At which share of Al replaced by In does Al4Sb3As (Amm2) reach a volume per atom of 28.0 Å³, within 0.3 Å³? I worked this out with PBEsol calculations in the unnamed plane-wave code. The setup allows runs at 0, 25, 50, 75 and 100 %, but not at any other setting.

The first run, at 25 %, gave 28.8 Å³.

Since the value was too high and a single run gives no direction, I tried 0 % next and got 27.5 Å³. Neither of the adjacent settings 0 % and 25 % gets within the tolerance, although 28.0 Å³ lies between what they give. The best of them is 0 %, with 27.5 Å³. By linear interpolation the target would be reached at about 10 %, which is not one of the available settings.